Target: a transverse speed of sound of 2.5 km/s, within 0.1 km/s. Candidates: 13 crystals that contain germanium. Method: PBEsol in the unnamed plane-wave code, one candidate per run. The table lists the mean atomic mass of each candidate, which is already known.

```
candidate           mean atomic mass (u)
ZrTiGe (Cmcm)                      70.57
GeSn2Te4 (C2/m)                   117.21
SiGe2Sn (Pmm2)                     73.01
ZrGeO4 (I4_1/amd)                  37.98
SiGe (P2_1)                        50.36
VMoGe4 (Cmmm)                      72.90
ZnCu2GeSe4 (I-4)                   72.62
ZrHfGe2O8 (C2/m)                   45.25
Cs4TiGeCl12 (R-3m)                 59.86
Ge11Sn3 (R3m)                      82.50
Mg2Ge2As3P (C2)                    56.20
Sc2GeS (R-3m)                      48.65
Zr3GeO8 (Cmmm)                     39.52
```

Among crystals that contain germanium, those with a higher mean atomic mass mostly have a lower transverse speed of sound, according to earlier results. The search uses this trend.

1. For Cs4TiGeCl12, the first candidate, the transverse speed of sound is 1.3 km/s.
2. Since the value is too low, we try Zr3GeO8. Its mean atomic mass of 39.52 u is lower. The result is 4.3 km/s.
3. By a straight line through the last two points, the target lies near a mean atomic mass of 51.72 u. We take SiGe, with 50.36 u, and obtain 3.5 km/s.
4. Too high, so a crystal with a higher mean atomic mass is tried: Mg2Ge2As3P, at 56.20 u, which gives 2.6 km/s.

Mg2Ge2As3P yields 2.6 km/s, which meets the target. The search ends here.